**MgZnO2 (Cm): strain along [100] under uniaxial stress required for a target volume per atom**

The task is to find the strain along [100] under uniaxial stress that brings the volume per atom of MgZnO2 (Cm) to 11.710 Å³, within 0.006 Å³, with rigid-ion Morse calculations in LAMMPS. Calculations are available only at -3, -2, -1 and 0 %.

The first run, at -1 %, gives 11.803 Å³. The result is too high, and because stretching a crystal usually gives it more volume, the search moves to -2 %, where the value is 11.762 Å³. A straight line through the last two runs reaches the target at about -3.3 %. The nearest available setting, -3 %, gives 11.714 Å³. The result meets the target of 11.710 Å³ within the tolerance, so the search stops here.